Target volume per atom 11.72 Å³, tolerance 0.70 Å³, among 11 crystals that contain lanthanum. Calculations one candidate at a time, r2SCAN in the unnamed plane-wave code. The table gives the known mean atomic mass of each candidate.

| candidate | structure | mean atomic mass (u) |
|---|---|---|
| La2TiFeS6 | Fm-3m | 57.4 |
| LaMg2 | I4_1/amd | 62.5 |
| LaSc2N3 | P-3m1 | 45.1 |
| La5Pb3Cl | P6_3/mcm | 150.2 |
| La2RuSbO6 | Fm-3m | 59.7 |
| Ba3LaBi2 | Immm | 161.5 |
| LaMg2In9 | P-3m1 | 101.7 |
| NaLiLa2Ti4O12 | I4/mmm | 34.6 |
| La2YScO6 | P2_1/c | 50.8 |
| NaLaZr2O6 | Cmmm | 44.0 |
| Na2La2Zr3O10 | I4/mmm | 44.6 |

Guide for the search: in crystals that contain lanthanum, earlier results pair a higher mean atomic mass mostly with a larger volume per atom.

First candidate: La5Pb3Cl, with a volume per atom of 31.89 Å³.

A lower mean atomic mass should lower the result. Candidate La2RuSbO6 (59.7 u) gives 13.30 Å³.

Linear estimate from the last two results: mean atomic mass about 52.0 u. Closest remaining candidate La2YScO6 (50.8 u) gives 14.29 Å³.

The value for La2YScO6 went the wrong way. The mean atomic mass is evidently not the only factor. Since the value is above the target, NaLaZr2O6 follows, with its lower mean atomic mass of 44.0 u. It gives 13.63 Å³.

The result is too high. The next candidate is NaLiLa2Ti4O12, with a lower mean atomic mass of 34.6 u. It gives 11.63 Å³.

The target was 11.72 Å³, and this crystal meets it. Search stopped after five runs.